## Search among crystals of four elements for a specified elastic constant C13

An elastic constant C13 of 104.19 GPa, to within 6.00 GPa, is sought among 13 crystals of four elements. One candidate at a time is calculated with MACE-MPA-0 in MACE.

In the following table, the volume per atom known from earlier calculations is shown for each candidate.

| candidate | structure | volume per atom (Å³) |
|---|---|---|
| MnNi3Pt3Ru | P4mm | 13.6 |
| Ti3W3C2N4 | P3m1 | 10.0 |
| GaIn2AsP2 | I-4m2 | 25.6 |
| HfWCN | P3m1 | 11.2 |
| ZrHfTi2N4 | P4mm | 10.9 |
| Mn3Al5Cu3Hg | P4mm | 13.7 |
| BaMgAsCl | P4/nmm | 28.9 |
| La3TiAl2O9 | P4/mmm | 11.5 |
| Zr4HfCN4 | R3m | 12.3 |
| Fe3Co6Si2Ge | P-3m1 | 11.3 |
| MgInAu2Sn | P-6m2 | 23.4 |
| Zn2AlAgTe4 | I-42m | 30.7 |
| MnCo3Ge3Pb | R3 | 14.5 |

Earlier results for crystals of four elements show that a larger volume per atom mostly goes with a lower elastic constant C13. This is used to guide the choice of candidates.

The first crystal calculated is BaMgAsCl, with an elastic constant C13 of 20.75 GPa.

Too low a value calls for a smaller volume per atom, and MnCo3Ge3Pb, with 14.5 Å³, is calculated next, yielding 73.41 GPa.

The value falls short of the target. Next, ZrHfTi2N4 is chosen for its smaller volume per atom (10.9 Å³), and 142.86 GPa is obtained.

A straight line through the last two results puts the target at a volume per atom of about 12.9 Å³. Of the candidates left, Zr4HfCN4 comes nearest, at 12.3 Å³. It gives 172.28 GPa.

Contrary to the rule of thumb, the result for Zr4HfCN4 moved away from the target. The volume per atom is therefore not a sufficient guide, and the search is continued. As the value lies above the target, Mn3Al5Cu3Hg is selected, having a larger volume per atom of 13.7 Å³. It gives 101.05 GPa.

The crystal looked for is thus identified, its result matching the target of 104.19 GPa.